We search 13 crystals of space group P-4m2 for one with a mean nearest-neighbour distance of 2.796 Å (to within 0.030 Å), calculating candidates one by one with rev-vdW-DF2 in CP2K 2026.2. We list the known mean atomic mass for each candidate here.

```
candidate	mean atomic mass (u)
Ga2AsP	61.3
Li2NbSe2	52.9
GaInAs2	83.6
CdZnS2	60.5
Si2GeSn	61.9
Ga2SbAs	84.0
AgInTe2	119.5
Hf3SnS8	75.9
ZnCdTe2	108.2
AlInAs2	72.9
B2AsN	27.6
GaInN2	53.1
GeSn2C	80.5
```

Among crystals of space group P-4m2, a higher mean atomic mass has mostly gone with a larger mean nearest-neighbour distance in earlier results. We use this to pick candidates. The first candidate is GeSn2C, with a mean nearest-neighbour distance of 2.404 Å. The result is below the target. Next is AgInTe2, with a higher mean atomic mass of 119.5 u, giving 2.814 Å. This crystal is the one we were looking for, and the search ends here after two runs.